At which biaxial strain in the (001) plane does the density of GaIn2S3 (Immm) reach 4.90 g/cm³, within 0.01 g/cm³? This is answered here by calculations with PET-OMat-S in UPET. Calculations are available only at the following settings: -1.5, -0.75, 0, +0.75 and +1.5 %.

A first calculation at -1.5 % yields 5.07 g/cm³.

Because stretching a crystal usually lowers its density, a result that is too high tells us which side to search on. The next run uses -0.75 % and gives 5.02 g/cm³.

A linear estimate from the last two results puts the target near +1.05 %. We run the closest available setting, +0.75 %, and obtain 4.93 g/cm³.

From the last two runs, a linear estimate places the target at roughly +1.25 %. The next run is at +1.5 %, the closest available setting, and yields 4.89 g/cm³.

The value is within the tolerance, which completes the search after four runs.